### Crystals that contain molybdenum screened for a given transverse speed of sound

The question was which of 12 crystals that contain molybdenum would give a transverse speed of sound of 4.83 km/s, with a tolerance of 0.08 km/s. Candidates were calculated one after the other with PET-OMAD-S in UPET 0.3.1.

For each candidate, the mean nearest-neighbour distance was available from previous calculations. These values are listed here.

```
candidate  structure  mean nearest-neighbour distance (Å)
WMoSi4          Cmmm                                2.591
HfMoSi          Fmmm                                2.597
Ti2MoCN2        Imm2                                2.092
Mo2BAs         P-6m2                                2.339
AlRh2Mo       P4/mmm                                2.599
AlRu2Mo      Heusler                                2.621
WMoSi3Ge        Amm2                                2.604
Ti2WMoSi4       Pmm2                                2.595
WMoO4           Cmmm                                1.964
TaW2Mo          Cmm2                                2.721
NbVMo2         F-43m                                2.703
Zr2MoC2N        P3m1                                2.234
```

We used a trend seen in earlier results for crystals that contain molybdenum: a larger mean nearest-neighbour distance mostly went with a lower transverse speed of sound. The calculation for the first candidate, WMoSi4, gave 4.49 km/s. Because the last result was too low, Zr2MoC2N, with a smaller mean nearest-neighbour distance of 2.234 Å, was calculated next and gave 4.41 km/s. Against expectation from the rule of thumb, the value for Zr2MoC2N moved away from the target, so other factors besides mean nearest-neighbour distance played a part. The search was continued. Since the value was too low, the next candidate had a smaller mean nearest-neighbour distance. This was Ti2MoCN2, with a mean nearest-neighbour distance of 2.092 Å, and it gave 4.81 km/s. That result matched 4.83 km/s within the tolerance, so the search stopped after three runs.